A crystal is sought among 12 crystals that contain silicon whose volume per atom lies within 0.40 Å³ of 22.99 Å³. The candidates are calculated in turn with PBE, run in VASP 6.6.1.

The mean atomic mass of each candidate is already known and listed below.

```
candidate,structure,mean atomic mass (u)
Li3Si,P6_3/mcm,12.23
Si3P4,P6_3/m,29.74
W3Si,Fm-3m,144.90
HfSiF,P3m1,75.19
SiO2,I-42m,20.03
Si6C,Pm-3m,25.79
IrSi2Ge2,I4/mmm,78.73
Si2P3,I4/mmm,29.82
WSi4,Ccce,59.24
RuSi,CsCl type,64.58
Si4N,Pm-3m,25.27
SiTe3,P6_3/mmc,102.72
```

For crystals that contain silicon, earlier results indicate that a higher mean atomic mass mostly goes with a larger volume per atom. The search uses this relation.

We start with Si4N, which gives 13.18 Å³. Since the value falls short of the target, we turn to a crystal with a higher mean atomic mass, IrSi2Ge2 (78.73 u). Its result is 23.12 Å³. Since this value is within the tolerance of the target, the crystal is the one sought, found after two runs.